We search 8 crystals that contain zirconium for a formation energy of -0.8894 eV/atom, within 0.1000 eV/atom. Each candidate is calculated in turn with PBEsol in Quantum ESPRESSO 7.5. For all candidates, the mean atomic mass is known in advance. It is given below.

```
candidate   structure  mean atomic mass (u)
Zr2FeNi3         R-3m                 69.06
Zr5TiN6          C2/m                 49.00
Zr2HfSiO8         I-4                 43.08
Zr3Si3N8           Pm                 33.57
ZrHfCN         P4/mmm                 73.93
ZrHfAl2Ni2       Amm2                 73.51
CaZr3Pb2O9       Amm2                 58.14
Zr2TiSiO8        Cmm2                 32.20
```

Earlier work on crystals that contain zirconium shows a trend. A higher mean atomic mass mostly comes with a higher formation energy. The next candidate is chosen with this in mind. For Zr2TiSiO8, the first candidate, the formation energy is -3.1317 eV/atom. The result is too low. We turn to a higher mean atomic mass and choose Zr2FeNi3 (69.06 u). It yields -0.3672 eV/atom. The last two results define a straight line. It meets the target at a mean atomic mass of about 62.10 u. CaZr3Pb2O9, at 58.14 u, is nearest among those left. It yields -2.7948 eV/atom. The search aimed at -0.8894 eV/atom. From the results and the guiding rule, the mean atomic mass of the wanted crystal should fall between 58.14 u and 69.06 u. No untried candidate lies there. The value for Zr2FeNi3, -0.3672 eV/atom, came closest. The search therefore ended without a result.